Here the strain along [001] under uniaxial stress is varied until the c-axis lattice thermal conductivity at 300 K of AlAs (zinc blende) lies within 0.2 W/(m K) of 72.2 W/(m K). Every run uses PBEsol and the program VASP 6.6.1. It should be borne in mind that the computations are limited to -1.6, -0.8, +0.8 and +1.6 %.

The first run, at −1.6 %, gives 71.8 W/(m K). With the first run made at a limit of the range and its value too low, settings on only one side are left for consideration. −0.8 % is selected next. The result is 72.8 W/(m K). The target of 72.2 W/(m K) lies between the results for −1.6 % and −0.8 %, which are neighbouring settings, but neither result is within the tolerance. The closer of the two is −1.6 %, with 71.8 W/(m K). A straight line between the two results reaches the target at about −1.28 %.